In this section, 8 crystals of space group P4/mmm were searched for one with a mean nearest-neighbour distance of 2.223 Å to within 0.040 Å. The runs were made one after another with MACE-MPA-0 in MACE. The mean atomic mass of each candidate was already known and is listed in the following table.

| candidate | mean atomic mass (u) |
|---|---|
| BaSrNb2O6 | 50.68 |
| BaHfSO2 | 75.98 |
| Li2ZnSeO | 34.85 |
| Y3Zn2Au | 99.07 |
| KTlPb2I6 | 141.93 |
| FeCoNi2 | 58.04 |
| ZrZn2Ga | 72.93 |
| AlCdNi6C2 | 51.56 |

For crystals of space group P4/mmm, earlier work had found that the mean nearest-neighbour distance tended to be larger when the mean atomic mass was higher. This served as a guide in choosing candidates.

For BaHfSO2, the first candidate, the mean nearest-neighbour distance was 2.382 Å. This was too high, so a crystal with a lower mean atomic mass was taken next: FeCoNi2, whose mean atomic mass was 58.04 u. It gave 2.489 Å. With FeCoNi2, the search moved away from the target, contrary to the rule of thumb. The mean atomic mass clearly did not account for everything, and the search continued. As the value was above the target, Li2ZnSeO was calculated next, having a lower mean atomic mass, 34.85 u. It gave 2.184 Å. The crystal examined last was accordingly the one being looked for.